The static permittivity of BeS (zinc blende) depends on the share of Be replaced by Zn. We seek the setting that gives 9.5, within 0.1, using calculations with PBE in VASP 6.6.1. The search is restricted to the settings at which runs can be performed, namely 0, 25, 50, 75 and 100 %.

A first calculation at 50 % gives a value of 8.5.

This value is too low. One run alone cannot show which way to go, so we next calculate at 100 %, with the result 9.5.

The result is within the tolerance, so the target of 9.5 is met and no further runs are needed.